Our goal here: a minimum direct gap of 5.27 eV for HfGeO4 (I4_1/a), within 0.02 eV, by choosing the right pressure. All runs are done with r2SCAN in VASP 6.6.1. Runs can only be done at the following settings: 0, 5, 10 and 20 GPa.

Starting at 0 GPa, we obtain 5.06 eV. The first run used the setting at one end of the range, and its result was too low. That leaves only the settings on one side, so the next run uses 10 GPa, which gives 5.28 eV. The run at 10 GPa gives 5.28 eV, which is within tolerance. The search took two runs. For the record, interpolation between runs gives about 9.55 GPa for exactly 5.27 eV.